Searching among crystals of space group P3m1 for a wanted minimum optical phonon frequency

The task is to pick, from 9 crystals of space group P3m1, the one whose minimum optical phonon frequency is 44.16 cm⁻¹ within 3.00 cm⁻¹. We work through the candidates one by one, using PET-OMAD-S in UPET.

Before we start, it helps to look at the bulk modulus of each candidate, which is known from earlier calculations.

```
candidate,bulk modulus (GPa)
Zr2HfC2N,229.76
HfVWC3,289.48
Zr3Ta2MoC6,260.40
Si3Ge4Pb,63.58
BaSrHgP2,42.75
GeSnPb4,32.40
YScGaN3,186.78
Cu3Au3Sn5Bi,82.95
Cd3Te2Se,43.44
```

Earlier results for crystals of space group P3m1 show that those with a higher bulk modulus mostly have a higher minimum optical phonon frequency. We can use this to guide our choice.

Starting with YScGaN3, we get a minimum optical phonon frequency of 93.83 cm⁻¹.

To bring the value down toward the target, we try Cd3Te2Se, with a lower bulk modulus of 43.44 GPa. The result is 27.12 cm⁻¹.

A linear estimate from the last two results suggests a bulk modulus of about 80.05 GPa. Among the crystals still left, Cu3Au3Sn5Bi is nearest, at 82.95 GPa. Its result is 33.13 cm⁻¹.

The search is now finished, and it has not found the crystal we were after. From the rule behind the search and the values computed so far, the bulk modulus should fall between 82.95 GPa and 186.78 GPa. Checking the remaining candidates shows that none of them is in this range. The nearest result came from Cu3Au3Sn5Bi, at 33.13 cm⁻¹.